Calculations with r2SCAN in GPAW 26.7.0 determine at which pressure the density of CoGe (P2_13) comes to 9.32 g/cm³ within 0.04 g/cm³. The available settings are limited to 0, 5, 10, 15 and 20 GPa.

A first run at 0 GPa gives a value of 9.09 g/cm³. So far the result is too low. From physics, pressure raises the density. This points to 10 GPa, and the run gives 9.53 g/cm³. A linear estimate from the last two runs places the target near 5.2 GPa. We run the closest available setting, 5 GPa, and obtain 9.32 g/cm³. The search therefore ends after three runs, since the result falls within the tolerance.